Take MoTeSe (single layer). We change its biaxial strain in its plane until the band gap is 1.293 eV, within 0.020 eV. The calculations are PBEsol, done in GPAW 26.7.0. The catch is that runs exist for 0, +1, +2 and +3 % and for nothing in between.

Start with 0 %. The value comes out at 1.398 eV.

With the extreme setting yielding an excessive value in the first run, the remaining candidates all lie on a single side. The subsequent calculation at +1 % returns 1.306 eV. That result falls inside the tolerance. The search ends here, with two runs in total.